**Search over biaxial strain in the (001) plane for a target density in TaAlO4 (Pbcn)**

At which biaxial strain in the (001) plane does the density of TaAlO4 (Pbcn) reach 7.467 g/cm³, within 0.009 g/cm³? Calculations with PET-MAD-S 1.6 in UPET 0.3.1 answer this. Runs are possible only at -1, -0.5, 0, +0.5 and +1 %.

Starting at 0 % yields 7.511 g/cm³.

It is known that stretching a crystal usually lowers its density. With the current value too high, that points to +1 %, and the run there gives 7.424 g/cm³.

By a linear estimate, the target lies at about +0.51 %. Running at the nearest setting, +0.5 %, yields 7.467 g/cm³.

This falls within the tolerance, so the search for 7.467 g/cm³ ends with three runs.

For reference, every run from the steps above is collected here, in order.

```json
[
  {"strain (%)": 0, "density (g/cm³)": 7.511},
  {"strain (%)": 1, "density (g/cm³)": 7.424},
  {"strain (%)": 0.5, "density (g/cm³)": 7.467}
]
```